Finding the biaxial strain in the (001) plane at which Si2GeSnO8 (P2/m) reached the band gap we wanted

What we set out to find was the biaxial strain in the (001) plane that brought the band gap of Si2GeSnO8 (P2/m) to 2.167 eV within 0.030 eV, using PBE calculations in CP2K 2026.2. Only the settings -2.4, -1.2, 0, +1.2 and +2.4 % are admissible for the calculations.

At 0 %, the starting point, the calculation gave 1.980 eV.
That was too low, and from one run we could not tell which way to move, so we ran a second one at −2.4 %. It gave 2.375 eV.
Going by a straight line through the two latest results, the target sat at roughly −1.1 %. The closest setting on offer was −1.2 %, which came out at 2.161 eV.
So we had hit the target within the tolerance and stopped.